Calculations with RPBE in SIESTA are used to determine the pressure at which the net spin moment per atom of HfFe2 (P6_3/mmc) comes to 1.011 μB, within a tolerance of 0.007 μB. Before these calculations, the crystal structures had been relaxed with a different method, namely PBE. A run is possible at each of 0, 5, 10 and 15 GPa, and these are the only settings we can use.

The first run, at 5 GPa, gives 1.032 μB.
Because the value exceeds the target and one point alone does not reveal the trend, we add a run at 0 GPa, which yields 1.074 μB.
Since the value moved away from the target, we reverse and try 10 GPa, which gives 0.997 μB.
The search ends without a suitable setting. The results for the neighbouring settings 5 GPa and 10 GPa lie on either side of the target of 1.011 μB, but neither falls within the tolerance. The closer of the two is 10 GPa, with 0.997 μB, and a straight line between the two results would reach the target at about 8.0 GPa.